We want to find, among 12 crystals of four elements, one whose effective hole mass is 0.678 mₑ to within 0.070 mₑ. Each candidate is calculated in turn with PBE in VASP 6.6.1.

Earlier calculations provide the band gap of each candidate, and we list these values here.

```
candidate           band gap (eV)
CaSc2ZrO6 (R32)             3.149
Li2VSbO6 (P4/m)             0.544
BaCaTi2O6 (P-6m2)           1.619
Al7InAs2P6 (C2)             1.586
CsLaTeSe (Pmm2)             1.799
Zr2HfGeO8 (I-4)             4.130
Ti2SnPb3O9 (P4mm)           1.154
Al2GaSb2As (Imm2)           0.423
MgZnCdS3 (Cmc2_1)           1.926
Sc6AlGaN8 (Pmm2)            0.455
Mg8Te3Se4S (P3m1)           1.534
GaInTl2Se4 (I-42m)          0.688
```

Earlier results help here. Among crystals of four elements, those whose band gap is larger mostly have an effective hole mass that is larger, and this guides the choice. A first calculation for BaCaTi2O6 yields an effective hole mass of 3.129 mₑ. This is too high, so we turn to a crystal with a smaller band gap: Al2GaSb2As, with 0.423 eV. It gives 0.100 mₑ. Following a straight line through the previous two results leads to a band gap of about 0.651 eV, so the next candidate is GaInTl2Se4, at 0.688 eV. It gives 0.621 mₑ. This crystal is the one we were looking for, found after three runs.